Screening films that contain selenium by ionisation energy

Aim: among 8 films that contain selenium, find one with an ionisation energy of 5.92 eV, within 0.03 eV. Candidates are calculated one by one with PBEsol+D3(BJ) in VASP 6.6.1. Crystal structures were relaxed with PBE before these calculations. Values of band gap for the candidates come from earlier calculations and are given below.

| candidate | crystal structure | film | band gap (eV) |
|---|---|---|---|
| MgZnSe2(11-20) | P3m1 | 8.3 Å | 2.29 |
| Ga2SeS2(100) | Imm2 | 5.6 Å | 1.66 |
| MgHg2Te2Se(100) | I-4m2 | 6.9 Å | 0.81 |
| Cd2SeS(11-20) | P3m1 | 8.6 Å | 1.64 |
| Mg6Te2SeS3(10-10) | P31m | 19.2 Å | 2.25 |
| Hg5Te3Se2(11-20) | R3m | 9.2 Å | 0.63 |
| Ca2TeSe(11-20) | R-3m | 8.7 Å | 1.81 |
| Zn2SeS(10-10) | P6_3mc | 10.3 Å | 1.52 |

Earlier results for films that contain selenium show that those with a larger band gap mostly have a higher ionisation energy. This guides the choice here, though the rule is drawn from films that contain selenium only.

MgHg2Te2Se(100) is calculated first and gives 5.24 eV. Below the target, so the search moves to a larger band gap. Zn2SeS(10-10), with 1.52 eV, gives 5.61 eV. Joining the last two points with a straight line gives a band gap near 2.11 eV. Mg6Te2SeS3(10-10), with 2.25 eV, is nearest among the rest and gives 5.89 eV. That result meets the target of 5.92 eV, and the search stops after three runs.